For GaSe (R3m), we look for the biaxial strain in the (0001) plane at which the density comes to 5.05 g/cm³ within 0.01 g/cm³. All runs use r2SCAN+D3(BJ) and are done in GPAW. Runs can be done at -2, -1, 0, +1 and +2 %, but not at any setting in between or beyond.

At -2 %, the first result is 5.19 g/cm³.

So far the value is too high. Since stretching a crystal usually lowers its density, the next setting to try is -1 %, which gives 5.12 g/cm³.

A linear estimate from the last two runs points to about 0.0 %. We use 0 %, the nearest setting we can run, and obtain 5.05 g/cm³.

That is close enough to the target of 5.05 g/cm³, so the search ends after three runs.